The question here concerns Ge2SeS (P2_1/m): what number of layers brings its minimum direct gap to 1.315 eV, give or take 0.005 eV? Calculations with WC, carried out in GPAW, provide the answer. It should be kept in mind that the geometries come from a prior relaxation with rev-vdW-DF2. In answering it, we can draw only on calculations at 1, 2, 3 and 4 layers, the settings at which runs are possible.

Starting at 3 layers, we obtain 1.111 eV.

This is too low, and a single run does not tell us which way to move, so a second run is made at 4 layers. It gives 1.102 eV.

Turning back to the other side follows from the last step having gone the wrong way. At 2 layers the result is 1.318 eV.

The result is close enough to the target value of 1.315 eV to fall within the tolerance, and the search is complete after three runs.